**Search among crystals of space group P-4m2 for a set transverse speed of sound**

Search among 11 crystals of space group P-4m2 for a transverse speed of sound of 2.0 km/s, tolerance 0.1 km/s. Method: MACE-MPA-0 in MACE 0.3.16, one candidate per run. The table lists the known mean atomic mass of each candidate.

| candidate | mean atomic mass (u) |
|---|---|
| Ge2SnPb | 118 |
| SiSnC2 | 43 |
| InBP2 | 47 |
| AlBP2 | 25 |
| AlInBi2 | 140 |
| GaBP2 | 36 |
| Si3Pb | 73 |
| TiTa3Co8 | 89 |
| Fe3Co2Cu7 | 61 |
| TlCuTe2 | 131 |
| Al2GaIn3Sb6 | 100 |

Guide for the choice: among crystals of space group P-4m2, a higher mean atomic mass has mostly come with a lower transverse speed of sound in earlier results. The first run is on InBP2. It gives 2.3 km/s. Above target. Next candidate: Fe3Co2Cu7, whose mean atomic mass is higher at 61 u. Result: 2.7 km/s. The result for Fe3Co2Cu7 moved away from the target, against the rule of thumb. The mean atomic mass does not decide alone. The search continues. Since the result is above the target, the next candidate has a higher mean atomic mass. The choice is TiTa3Co8 (89 u), which gives 2.5 km/s. Too high. Next is a crystal with a higher mean atomic mass: Al2GaIn3Sb6, at 100 u. It gives 2.0 km/s. This is the crystal in question, and the search is done.